The aim here is to find the biaxial strain in the (100) plane at which SiO2 (rutile) attains a mean nearest-neighbour distance of 1.7705 Å, to within 0.0020 Å. The mean nearest-neighbour distance is computed with PET-OMAD-S+D3(BJ) in UPET. Calculations are available only at the following settings: -1.6, -0.8, 0, +0.8 and +1.6 %.

At 0 %, the initial run returns 1.7615 Å. The current value is too low, and the physics offers a clear guide here: stretching a crystal usually moves its atoms apart. Following this, the search turns to +1.6 %, where the value is 1.7782 Å.

The last two runs, joined by a straight line, point to roughly +0.86 %. At +0.8 %, the closest setting available, the value is 1.7698 Å. That result is close enough to the target, so no further runs are needed. In total the search took three runs.

The following table summarizes each of the runs described above, in order of execution.

| strain (%) | mean nearest-neighbour distance (Å) |
|---|---|
| 0 | 1.7615 |
| 1.6 | 1.7782 |
| 0.8 | 1.7698 |